Finding a crystal with the required density among crystals that contain phosphorus

Task: among 12 crystals that contain phosphorus, identify one whose density is 5.1 g/cm³ to within 0.1 g/cm³. The density is obtained with PBEsol calculations in Quantum ESPRESSO, one crystal at a time.

The candidates are listed below with their mean atomic mass, which is known beforehand.

```
candidate	mean atomic mass (u)
Al5GaSb2P4 (Cm)	47.7
MgZnSiGeP4 (I-4)	39.3
GaAlP2 (P-4m2)	39.7
NaPN2 (I-42d)	20.5
Al7As2P3N2 (Cm)	32.8
Na2PClO8 (P3)	20.0
AlGa4As3P2 (R3m)	59.3
B6P (R-3m)	13.7
Al5GaAs3P3 (P3m1)	43.5
In7As3P3N (Imm2)	81.1
AlBPN (Pmc2_1)	20.7
BP (zinc blende)	20.9
```

Earlier results for crystals that contain phosphorus show that those with a higher mean atomic mass mostly have a higher density. This guides the choice.

The calculation for B6P, taken first, gives 2.6 g/cm³. Since the value falls short of the target, we choose a higher mean atomic mass: AlGa4As3P2 (59.3 u), which gives 4.5 g/cm³. From the last two results, a straight line places the target at about 73.7 u in mean atomic mass. We take In7As3P3N (81.1 u) and obtain 5.4 g/cm³. Conclusion: the search, which took three runs, did not turn up a suitable crystal. By the guiding rule and the values obtained, the mean atomic mass ought to lie between 59.3 u and 81.1 u. No untried candidate is in that range. The result nearest to it came from In7As3P3N, at 5.4 g/cm³.